# A target mean nearest-neighbour distance among crystals that contain tellurium

We search 11 crystals that contain tellurium for a mean nearest-neighbour distance of 2.40 Å within 0.02 Å, calculating each candidate separately with PBEsol in VASP. The mean atomic mass is available in advance for every candidate and appears in the table below.

```
candidate,mean atomic mass (u)
FeTeSe (Pmn2_1),87
Be2Cd4Te3Se3 (P3m1),91
Ni4CuAgTe8 (F-43m),102
Ge3Sn2Te2Se2S (Cm),90
TiPbTeO2 (I4mm),83
Cd6TeSe4S (P3m1),96
Mg2ZnCdTe2O2 (Pm),64
Cd3Te2Se (P6_3mc),112
Ga4GeSb2Te (I-42m),90
Cu2HgGeTe4 (I-42m),114
TeSe5 (C2),87
```

For crystals that contain tellurium, earlier results link a higher mean atomic mass to a larger mean nearest-neighbour distance in most cases, and the choice of the next candidate follows this trend.

The search begins with Be2Cd4Te3Se3, which gives 2.51 Å. To bring the value down, the next candidate is TiPbTeO2, with a lower mean atomic mass of 83 u. It gives 2.31 Å. The result falls short of the target. We pick Ga4GeSb2Te, with a higher mean atomic mass of 90 u, and obtain 2.53 Å. Since the value is too high, we move to a lower mean atomic mass and calculate FeTeSe (87 u), which yields 2.41 Å. With this result inside the tolerance, the search is complete.